Which of these 14 crystals of space group C2/m that contain copper has a mean nearest-neighbour distance of 2.5095 Å, give or take 0.0300 Å? One candidate at a time, SevenNet-0 calculations in SevenNet answer that.

The mean atomic mass is already known for every candidate, as listed below.

| candidate | mean atomic mass (u) |
|---|---|
| Li2Cu2TeO6 | 33.1 |
| CuCrO2 | 36.9 |
| NiCu2Pt | 95.2 |
| Na4CuAuP2 | 51.8 |
| Li2Cu3F6 | 29.0 |
| Cu3Au4PdSn4 | 130.0 |
| LaGdCu2O4 | 60.9 |
| Ba2CuP2O8 | 40.6 |
| Rb2CuAuO2 | 77.2 |
| Ba2CuAg3O4 | 72.6 |
| CoCu4 | 62.6 |
| Li3Co2CuO6 | 24.9 |
| Cu2AgPt | 107.5 |
| LaLuCu2O4 | 63.1 |

For crystals of space group C2/m that contain copper, earlier results suggest that a higher mean atomic mass usually comes with a larger mean nearest-neighbour distance, so the choice follows that trend.

I began with Cu3Au4PdSn4 and got a mean nearest-neighbour distance of 2.7365 Å. With the last result too high, Cu2AgPt follows (mean atomic mass 107.5 u, which is lower), and it gives 2.6610 Å. From a linear estimate, the target should be near a mean atomic mass of 62.4 u. Among the remaining crystals, CoCu4 (62.6 u) is closest and gives 2.4918 Å. It falls within the tolerance, so the crystal has been found.